This search looks for the biaxial strain in the (0001) plane that gives BP (wurtzite) a density of 2.95 g/cm³ ± 0.01 g/cm³. The runs are made with r2SCAN in VASP 6.6.1. The available settings are limited to -1, -0.5, 0, +0.5 and +1 %.

The search begins at 0 %, which gives 2.98 g/cm³. So far the value is too high. It is known that stretching a crystal usually lowers its density. This points to +1 % as the next setting. The result is 2.92 g/cm³. Joined by a straight line, the last two runs reach the target at about +0.50 %. So the next run is at +0.5 %, the nearest setting available. It gives 2.95 g/cm³. This is within the tolerance of the target. The search ends with three runs in total.

The table lists each run described above, in order.

| strain (%) | density (g/cm³) |
|---|---|
| 0 | 2.98 |
| 1 | 2.92 |
| 0.5 | 2.95 |